At what biaxial strain in the (001) plane does AlHO2 (Pmn2_1) attain a density of 3.491 g/cm³, to within 0.010 g/cm³? Calculations with r2SCAN+rVV10 in VASP are used to answer this. Within this study, a crystal can be evaluated at -1.5, 0, +1.5 and +3 % only.

A first calculation is made at 0 % and returns 3.577 g/cm³. So far the value is too high. It is known that stretching a crystal usually lowers its density. The search therefore moves to +3 %, and the result is 3.413 g/cm³. A linear estimate from the two latest runs gives approximately +1.6 %. The nearest available setting is +1.5 %, where the result is 3.493 g/cm³. This is within the tolerance around the target, and no further runs are needed. The search required three runs in total.